The aim was to find the share of Ge replaced by Al for which the lattice parameter a of Ge3Sn (P-4m2) equals 4.2223 Å to within 0.0030 Å. To this end, GFN1-xTB calculations were run with tblite. For this search, computations are limited to the settings 0, 4.17, 8.33 and 16.67 %.

Initially, 8.33 % was used, and 4.2385 Å was obtained.
The first value lies above the target. To establish which way to proceed, a second run was carried out at 0 %. The result was 4.2060 Å.
The last two results, joined by a straight line, place the target at about 4.2 %. At 4.17 %, the nearest setting available, 4.2205 Å was obtained.
The target of 4.2223 Å is thus met within the tolerance, and the search is ended after three runs.